Which of 12 crystals of space group P3m1 has a minimum direct gap of 1.5 eV, within 0.1 eV? I calculated the minimum direct gap with LDA in CP2K 2026.2, one candidate at a time. The table gives the mean atomic mass of each candidate, which I knew beforehand:

| candidate | mean atomic mass (u) |
|---|---|
| Ga8Te3Se3S2 | 77.60 |
| Mo2Se3S | 76.81 |
| Al5GaN6 | 24.06 |
| Al3InN4 | 31.47 |
| AlIn2P3 | 58.26 |
| InBN2 | 38.41 |
| SiGe11 | 68.92 |
| AlIn2Sb3 | 103.65 |
| YAl3N4 | 28.23 |
| MgZn3SeS3 | 49.45 |
| Sn3SeS5 | 66.16 |
| Al2TeSe | 65.13 |

For crystals of space group P3m1, earlier results show a clear tendency: a higher mean atomic mass mostly comes with a smaller minimum direct gap. I let this guide the choice.

The search opens with Mo2Se3S, whose minimum direct gap turns out to be 0.9 eV.

Since the value is too low, I chose Al2TeSe, with a mean atomic mass of 65.13 u, which is lower. The result is 1.3 eV.

Drawing a straight line through the last two results, I expect the target near a mean atomic mass of 59.29 u. The closest candidate left is AlIn2P3, at 58.26 u, which gives 1.1 eV.

The rule of thumb failed for AlIn2P3, whose result moved away from the target. So the mean atomic mass is only part of the picture, and I continued. Since the value is too low, I chose InBN2, with a mean atomic mass of 38.41 u, which is lower. The result is 0.9 eV.

The result for InBN2 moved away from the target, against the rule of thumb, so the mean atomic mass is not all that counts. I carried on with the search. Falling short of the target, I turned to a crystal with a lower mean atomic mass, Al5GaN6 at 24.06 u. It gives 3.7 eV.

Fitting a straight line to the last two results suggests a mean atomic mass of about 35.33 u. The nearest remaining candidate, Al3InN4 with 31.47 u, gives 1.5 eV.

With this, the search is over: this crystal is the one I was after.